Matching a required mean nearest-neighbour distance among crystals of space group P4/mmm

The search covers 11 crystals of space group P4/mmm for a mean nearest-neighbour distance of 2.85 Å ± 0.04 Å. Each candidate is calculated separately with PBEsol in VASP. Candidates and their mean atomic mass, known beforehand:

| candidate | mean atomic mass (u) |
|---|---|
| ZnAg | 86.62 |
| TaNbSi4 | 64.37 |
| Sn2Pb2TeSe2S | 121.18 |
| CuRu | 82.31 |
| Mn6GaInN2 | 54.22 |
| TaNbFe6 | 76.12 |
| KYTi2O6 | 31.97 |
| CoRuSi4 | 45.39 |
| CsRbPb2Br6 | 111.22 |
| Ca2TaRuO6 | 45.82 |
| InAlSb2 | 96.33 |

Earlier results for crystals of space group P4/mmm mostly pair a higher mean atomic mass with a larger mean nearest-neighbour distance. The next candidate is chosen on that basis.

The first candidate is ZnAg, with a mean nearest-neighbour distance of 2.70 Å.

The result is below target. Next is CsRbPb2Br6, with a higher mean atomic mass of 111.22 u, giving 3.17 Å.

A straight-line estimate gives a mean atomic mass of about 94.47 u. Of the remaining candidates, InAlSb2 at 96.33 u is nearest. Result: 2.93 Å.

Search closed without a match after three runs. The results so far and the search rule indicate that the wanted crystal should have a mean atomic mass between 86.62 u and 96.33 u. None of the untried candidates falls in that interval. Closest result: InAlSb2, at 2.93 Å.